Goal: find one of 12 crystals that contain copper with a formation energy of −0.597 eV/atom, within 0.040 eV/atom. Candidates are calculated one by one with PBE in SIESTA. The table lists the mean nearest-neighbour distance of each candidate from earlier calculations.

| candidate | structure | mean nearest-neighbour distance (Å) |
|---|---|---|
| Cu4AgPdSn2 | R3m | 2.713 |
| NaCuO2 | Cmc2_1 | 1.986 |
| Ni4Cu5Sn3 | P3m1 | 2.595 |
| Al2Cu4Pt | R3m | 2.575 |
| CdCuPb2O4 | P4/mmm | 2.137 |
| Ba2CuI2Cl4 | I4/mmm | 2.681 |
| TiCu4S4 | I-42m | 2.332 |
| CoCu4AgSn2 | R3m | 2.610 |
| CuAuSn2 | R3 | 2.694 |
| Cu3SbP | Pmm2 | 2.432 |
| InCuAg5Sn | Pm | 2.897 |
| CuBi | NiAs type | 2.735 |

In earlier results for crystals that contain copper, the mean nearest-neighbour distance and the formation energy mostly rise together. A larger mean nearest-neighbour distance points to a higher formation energy. This guides the search. First candidate: InCuAg5Sn. Result: 0.011 eV/atom. Above the target, so we move to a smaller mean nearest-neighbour distance. Ni4Cu5Sn3 has 2.595 Å and gives −0.035 eV/atom. Too high. We pick a candidate with a smaller mean nearest-neighbour distance, TiCu4S4 (2.332 Å). The result is −0.590 eV/atom. This crystal is the match. The search took three runs.